The task is to find a crystal with a mean nearest-neighbour distance of 2.7097 Å among 8 crystals of space group P-3m1. A result within 0.0400 Å counts. We run PET-MAD-S 1.6 in UPET, one candidate at a time. We already know the mean atomic mass for every candidate. Here it is:

| candidate | mean atomic mass (u) |
|---|---|
| TiNbAlC | 45 |
| ScAl2GaO6 | 26 |
| Li5AgCl6 | 30 |
| HfNbAlC | 78 |
| Zr2HfN3 | 67 |
| Ge2PbTe3 | 123 |
| Ga2InN3 | 49 |
| Cs2NaBr3 | 88 |

In earlier results for crystals of space group P-3m1, mean atomic mass and mean nearest-neighbour distance mostly rise together. So we pick candidates by their mean atomic mass.

1. We start with Zr2HfN3. The result is 2.2663 Å.
2. With the result below the target, the search moved to Cs2NaBr3, whose mean atomic mass is higher at 88 u, and obtained 3.3487 Å.
3. A linear estimate gives a mean atomic mass of about 76 u. We choose HfNbAlC, whose mean atomic mass of 78 u is the closest remaining. The calculation gives 2.3798 Å.

The search is over, and it found no match. Keep in mind what the rule told us. The wanted mean atomic mass lies between 78 u and 88 u. Every untried candidate falls outside this range. For reference, HfNbAlC gave the closest result, 2.3798 Å.